The question was which of 13 crystals of space group P4/mmm that contain chlorine had an effective hole mass of 0.86 mₑ, within 0.05 mₑ. I calculated the effective hole mass for one candidate at a time with PBEsol in VASP 6.6.1. I started from the band gap values that earlier calculations had produced for the candidates:

| candidate | band gap (eV) |
|---|---|
| CsKPb2Cl6 | 1.8 |
| Cs2LiInCl6 | 1.0 |
| Cs2CdPbCl6 | 1.0 |
| Rb2CdPbCl6 | 0.9 |
| YBi2ClO4 | 1.3 |
| LaBi2ClO4 | 1.1 |
| CsGeBrCl2 | 0.3 |
| CsNaSn2Cl6 | 0.5 |
| CsKGe2Cl6 | 0.5 |
| K2ICl | 4.2 |
| CsPbBr2Cl | 1.5 |
| BaNa4S2Cl2 | 2.2 |
| LaSc2S4Cl | 0.7 |

In earlier results for crystals of space group P4/mmm that contain chlorine, the effective hole mass was mostly larger when the band gap was larger, which I used to pick the next candidate.

My first pick was CsPbBr2Cl, with a result of 0.15 mₑ.

Since the value was too low, I went for BaNa4S2Cl2, with a larger band gap of 2.2 eV. It came out at 1.28 mₑ.

The last two points, on a straight line, pointed to a band gap of about 1.9 eV. Among the remaining crystals, CsKPb2Cl6 with 1.8 eV was closest. It gave 0.18 mₑ.

No untried candidate had a band gap between 1.8 eV and 2.2 eV, which is where the results and the search rule placed the crystal we were after. I closed the search at that point. The closest value came from BaNa4S2Cl2, at 1.28 mₑ.